### Crystals of space group Cm that contain arsenic screened for a target density

This memo describes a search among 11 crystals of space group Cm that contain arsenic for a crystal whose density is 5.20 g/cm³, within 0.08 g/cm³. Each candidate is calculated in turn with PBE in SIESTA.

The known mean atomic mass of all candidates is listed below.

```
candidate	mean atomic mass (u)
Ta4AsP3	111.46
GaIn5As4P2	83.79
Al4In3As6P	66.64
GaInSbAs	95.31
Al4In4SbAs3P4	64.85
Al5SbAs3P3	47.86
AlIn5As4P2	80.23
Al5GaAs3P3	43.53
Al5In3Sb4As2P2	73.64
AlIn6As5N2	79.89
InB2AsN2	39.90
```

For crystals of space group Cm that contain arsenic, earlier results indicate that the density is mostly higher where the mean atomic mass is higher. The choice of candidates follows this trend.

We start with Al4In3As6P, which gives 4.30 g/cm³. The result is below the target. We therefore move to a crystal with a higher mean atomic mass, namely Al5In3Sb4As2P2 (73.64 u), which gives 4.32 g/cm³. Since the value is too low, the next choice is AlIn5As4P2, with a higher mean atomic mass of 80.23 u. The result is 4.81 g/cm³. From the last two results, a straight line reaches the target at a mean atomic mass of roughly 85.48 u. The remaining candidate closest to this is GaIn5As4P2, at 83.79 u, and it gives 4.99 g/cm³. That is too low. A candidate with a higher mean atomic mass is needed, so GaInSbAs (95.31 u) comes next and gives 5.22 g/cm³. The result lies within the tolerance, which makes this the crystal the search set out to find.